InAg2IN2 (I-4m2) and biaxial strain in the (001) plane: a step-by-step search for a wanted density

In this example we want to find the biaxial strain in the (001) plane at which the density of InAg2IN2 (I-4m2) comes to 7.579 g/cm³, within 0.008 g/cm³. We answer this with calculations using vdW-DF-C09 in SIESTA 5.4.2. Only 0, +0.5, +1 and +1.5 % are available as settings for the runs, and any answer must be chosen from among them.

Our first calculation, at 0 %, yields 7.634 g/cm³. With a value that is too high, we can use what physics tells us to pick the next setting. In this case stretching a crystal usually lowers its density, which points toward +1 %, and that setting gives 7.553 g/cm³.

A straight line through the last two runs reaches the target at about +0.68 %. The nearest setting available is +0.5 %, and it gives 7.593 g/cm³. The search stops at this point because the target 7.579 g/cm³ falls between the results of the neighbouring settings +0.5 % and +1 %, and both lie outside the tolerance. The closer one is +0.5 %, giving 7.593 g/cm³. Interpolating along a straight line between the two results places the target at about +0.68 %.